## Finding the biaxial strain in the (0001) plane that gives GaSe (R3m) the wanted density

The question here is which biaxial strain in the (0001) plane gives GaSe (R3m) a density of 4.772 g/cm³, within 0.007 g/cm³, and we settled it with rVV10 calculations in the unnamed code. The available runs are restricted to -0.75, 0, +0.75 and +1.5 %, and intermediate settings were not computed.

The first run, at 0 %, gives 4.817 g/cm³. It is known that stretching a crystal usually lowers its density. As the value so far is too high, the search turned to +0.75 %, where the result was 4.771 g/cm³.

This is within the tolerance, which ends the search after two runs. Interpolated between the calculated points, the value would be exactly 4.772 g/cm³ at around +0.734 %.